## A screen of crystals of four elements by formation energy

Among 17 crystals of four elements, the search looks for one with a formation energy of -0.7483 eV/atom (within 0.1000 eV/atom). Each candidate is calculated separately with SevenNet-0+D3(BJ) in SevenNet 0.13.0.

Listed below is the mean nearest-neighbour distance for each candidate, known from calculations carried out earlier.

| candidate | structure | mean nearest-neighbour distance (Å) |
|---|---|---|
| KLaTi2O6 | Pmm2 | 2.09 |
| K3NaTe2O8 | P-3m1 | 2.05 |
| SrCaHf2O6 | P4/mmm | 2.21 |
| Ti2Si3SnO12 | P1 | 1.69 |
| Ga4SbAsP2 | Pmm2 | 2.41 |
| Ba3ZrTi2O9 | P-3m1 | 2.18 |
| Na3AlSiSe | Ima2 | 2.73 |
| KLaTi2O6 | Amm2 | 2.08 |
| Bi4S4I3Cl | Pm | 2.80 |
| Ba3ZrTi2O9 | Cmm2 | 2.12 |
| LiAgAu2I8 | P-1 | 2.73 |
| Sr2TiSnO6 | Fm-3m | 2.14 |
| ZnAl2SiAs4 | I-42m | 2.40 |
| Li4GeS3O | Cmc2_1 | 2.04 |
| Al3Ga5Se6S2 | P3m1 | 2.43 |
| Ga2BiSbTe6 | Pm | 2.75 |
| NbAlPb2O6 | I4mm | 2.09 |

Among crystals of four elements, earlier results suggest that a larger mean nearest-neighbour distance mostly goes with a higher formation energy. The search uses this to choose the next candidate.

For the first candidate, Sr2TiSnO6, the calculation gives -2.8169 eV/atom. That is below the target. The next candidate therefore has a larger mean nearest-neighbour distance: LiAgAu2I8, at 2.73 Å, which gives -0.5797 eV/atom. To bring the result down, the search picks a crystal with a smaller mean nearest-neighbour distance: Al3Ga5Se6S2 (2.43 Å). It gives -0.6518 eV/atom. With this result the search is complete. It took three runs in total.